Here we search among 8 crystals of two elements for a minimum optical phonon frequency of 149 cm⁻¹. A result within 5 cm⁻¹ counts as a match. We calculate the candidates one after another with PBEsol in the unnamed plane-wave code. The following table gives one value per candidate: its volume per atom, as found in earlier calculations.

| candidate | structure | volume per atom (Å³) |
|---|---|---|
| AgMo | P2_1/m | 16.0 |
| HgTe | wurtzite | 34.5 |
| PbF2 | Pnma | 15.8 |
| InAu4 | P-6m2 | 18.0 |
| Cu2Au | cubic Laves | 13.2 |
| GeO2 | rutile | 9.4 |
| NbMo3 | P4/mmm | 15.8 |
| TiPd7 | Fm-3m | 14.5 |

Among crystals of two elements, a larger volume per atom mostly goes together with a lower minimum optical phonon frequency, as earlier results show. This gives us a useful hint for choosing the next candidate. To begin, we calculate PbF2 and obtain a minimum optical phonon frequency of 23 cm⁻¹. Too low, so next comes GeO2 with a smaller volume per atom of 9.4 Å³, giving 149 cm⁻¹. This falls within the tolerance, so the search is complete after two runs, and this crystal is our answer.